Finding a target band gap among crystals of four elements

Using HSE06@PBE in GPAW 26.7.0, the band gap was calculated for one candidate at a time, to find which of 9 crystals of four elements reaches 1.4 eV, within 0.1 eV. The geometries used here come from an earlier relaxation with rev-vdW-DF2, not with the method that produced the tabulated values.

We already know the mean atomic mass for all candidates, as shown below.

```
candidate,structure,mean atomic mass (u)
AgBiNCl,R3m,91.6
WMo3Te6Se2,P3m1,116.3
AlGaBN3,Cmcm,24.9
GaInBr2Cl2,C2/m,69.2
Ga4In4Se7S,Pm,82.7
HgPbSeS,R3m,129.7
NbPb2SbO6,Pmm2,72.5
MoSiAs2O8,Pm,33.5
PtSnSe2S2,P3m1,89.3
```

For crystals of four elements, previous calculations suggest a simple rule: where the mean atomic mass is higher, the band gap is mostly smaller. The next candidate is picked accordingly.

1. A first calculation for AlGaBN3 yields a band gap of 3.6 eV.
2. Since the value is too high, the next candidate should have a higher mean atomic mass. That is AgBiNCl, at 91.6 u, and it yields 1.4 eV.

This crystal is the one we were looking for, so the search stops here.